The task is to find, among 12 films with (010) faces, a crystal with an ionisation energy of 5.21 eV, give or take 0.10 eV. Calculations with r2SCAN, carried out in VASP 6.6.1, are made for one candidate after another. From earlier calculations, we know the band gap of each candidate. The values are collected in the table below.

| candidate | crystal structure | film | band gap (eV) |
|---|---|---|---|
| Ta2O5(010) | Cmmm | 6.5 Å | 2.38 |
| AlGa4InN6(010) | Cm | 4.9 Å | 1.58 |
| ScTaO4(010) | P-1 | 10.2 Å | 2.95 |
| AlGa3As3P(010) | Cm | 7.9 Å | 1.40 |
| Ca2Ge(010) | Pnma | 7.2 Å | 0.24 |
| LiBO2(010) | P2_1/c | 4.4 Å | 6.09 |
| MgZnO2(010) | Pmc2_1 | 16.8 Å | 2.15 |
| Ga4Sb3As(010) | Cm | 6.4 Å | 0.28 |
| AlIn2As3(010) | Imm2 | 12.6 Å | 1.30 |
| PbSO3(010) | P2_1/m | 10.8 Å | 3.50 |
| PbCl2(010) | Pnma | 9.0 Å | 4.02 |
| In4AsP3(010) | Cm | 8.4 Å | 1.73 |

In earlier results for films with (010) faces, a larger band gap has mostly been accompanied by a higher ionisation energy. We use this trend to decide which of the candidates to examine.

Our first calculation is for PbCl2(010), and it returns an ionisation energy of 7.38 eV. Since the value lies above the target, we turn to a crystal with a smaller band gap, namely AlIn2As3(010) with 1.30 eV, and obtain 5.20 eV. This is within the tolerance around the target of 5.21 eV, so the crystal sought has been found.